# Search for a target maximum atomic spin moment among crystals of four elements

Calculations with r2SCAN in the unnamed code are used to identify, among 9 crystals of four elements, a crystal with a maximum atomic spin moment of 4.21 μB, within 0.09 μB. Candidates are taken one at a time. Structural relaxation preceded these calculations and was performed with PBE. The density of states at the Fermi level of each candidate, known from earlier calculations, is listed in the following table.

\begin{tabular}{lr}
\hline
candidate & DOS at the Fermi level (states/eV per atom) \\
\hline
ZnCoPdPt (Pmm2) & 0.394 \\
Mn3Ni3AsP2 (P-62m) & 0.529 \\
Sr2TiRuO6 (I4/m) & 0.221 \\
TiRuPb2O6 (I4/m) & 0.251 \\
BaMnPbBi (Imm2) & 0.581 \\
RbYCr2O6 (P4/mmm) & 0.200 \\
Lu2ScTiO6 (I4/m) & 0.443 \\
Mn6InAuC2 (P4/mmm) & 0.415 \\
Ca2TiRuO6 (Fm-3m) & 0.207 \\
\hline
\end{tabular}

Earlier results for crystals of four elements show that a higher density of states at the Fermi level mostly goes with a larger maximum atomic spin moment. This tendency guided the choice of candidates. For the first candidate, RbYCr2O6, the maximum atomic spin moment comes out as 1.72 μB. The value falls short of the target. The next candidate therefore has a higher density of states at the Fermi level: Mn3Ni3AsP2, at 0.529 states/eV per atom, which gives 3.45 μB. The result lies below the target, so BaMnPbBi, whose density of states at the Fermi level is higher at 0.581 states/eV per atom, is calculated next. It yields 4.23 μB. As the result lies within the tolerance, the search ended with this crystal.